### Setting the volume per atom of ZrTaSiC (R3m) through the pressure

The goal is a volume per atom of 14.70 Å³ for ZrTaSiC (R3m), within 0.04 Å³. We look for the pressure that gives it. The runs use PET-MAD-S 1.6 in UPET. Nothing between the listed points is computed. The available settings are 0, 3, 6 and 9 GPa.

Start with 0 GPa. The value comes out at 14.95 Å³. The value came out too high. What we know is that pressure lowers the volume per atom. So 6 GPa is the sensible next step. It gives 14.45 Å³. A linear estimate from the last two points puts the target near 3.0 GPa. We run at 3 GPa, the closest available setting. That gives 14.69 Å³. This is close enough to 14.70 Å³. We are done, after three runs.